The goal is the biaxial strain in the (0001) plane that brings the volume per atom of SiGe2Sn (R3m) to 25.98 Å³, with a tolerance of 0.05 Å³. The runs use GFN1-xTB in tblite 0.8.0. For this question, the workflow performs runs at 0, +1, +2 and +3 % and at no intermediate setting.

We start at 0 % and obtain 25.35 Å³. The current result is too low, and stretching a crystal usually gives it more volume. The next run therefore uses +1 % and yields 25.67 Å³.

The last two runs, joined by a straight line, point to roughly +2.0 %. At +2 %, the nearest available setting, the result is 26.01 Å³. This lies within the tolerance of the target, so the search ends here.